A crystal with a density of 3.33 g/cm³ within 0.20 g/cm³ is sought among 14 crystals that contain aluminium. The calculations, performed one candidate at a time, employ SevenNet-0 in SevenNet. Known values of mean atomic mass for the candidates are given below.

```
candidate	mean atomic mass (u)
Al3BSbAs3 (Ima2)	55
Al2Mo (I4/mmm)	50
AlGa2In3Sb6 (C222)	103
EuAl2Ga2 (I4/mmm)	69
Al4Ni3Pt (Pm)	60
Lu3ScAl2Ga2O12 (R3)	48
Al5Ga (C2/m)	34
Al2In3BN6 (Cm)	41
AlInCo2Cu2 (P3m1)	64
AlNi (CsCl type)	43
AlAu2PbO4 (P-6m2)	87
ZrAl8Co4 (I4/mmm)	42
Hf2Al3Au3 (Amm2)	129
Y3Sc2AlN6 (Cm)	39
```

Earlier results for crystals that contain aluminium show that those with a higher mean atomic mass mostly also have a higher density. This tendency guides the choice of candidates.

1. The search starts with AlNi, which gives 5.92 g/cm³.
2. This result is too high, so a crystal with a lower mean atomic mass is chosen next: Al5Ga, with a mean atomic mass of 34 u. It gives 3.39 g/cm³.

With this result, the desired crystal has been found after two runs in total.